Among 12 crystals of two elements, a crystal with a density of 3.46 g/cm³, within 0.50 g/cm³, is sought. Each candidate is calculated in turn with RPBE using Quantum ESPRESSO 7.5. The mean atomic mass of each candidate is already known and is listed below.

```
candidate	structure	mean atomic mass (u)
AlSb	zinc blende	74
InBi	zinc blende	162
InSb	zinc blende	118
InP	zinc blende	73
ZnPt3	Cu3Au type	163
TaW	Cmmm	182
La2O3	P-3m1	65
HfC	rock salt	95
InAs	zinc blende	95
AlAs	zinc blende	51
ScNi2	cubic Laves	54
InN	zinc blende	64
```

The choice of candidates follows a trend seen in earlier results for crystals of two elements, where a higher mean atomic mass mostly goes with a higher density.

1. The first candidate is InSb, with a calculated density of 5.21 g/cm³.
2. Too high. Moving to a lower mean atomic mass, the next candidate is InAs (95 u), with a result of 5.16 g/cm³.
3. The result is too high. The next candidate, AlSb, has a lower mean atomic mass (74 u) and gives 4.02 g/cm³.
4. The linear estimate from the last two results is a mean atomic mass of about 64 u. InN, with 64 u, is the nearest remaining candidate. Its result is 6.54 g/cm³.
5. The result for InN moved away from the target, contrary to the working rule, so the mean atomic mass does not determine the outcome alone. The search continues. With the result too high, the search turns to a lower mean atomic mass. AlAs, with 51 u, gives 3.52 g/cm³.

This lies inside the tolerance, which identifies this crystal as the one sought.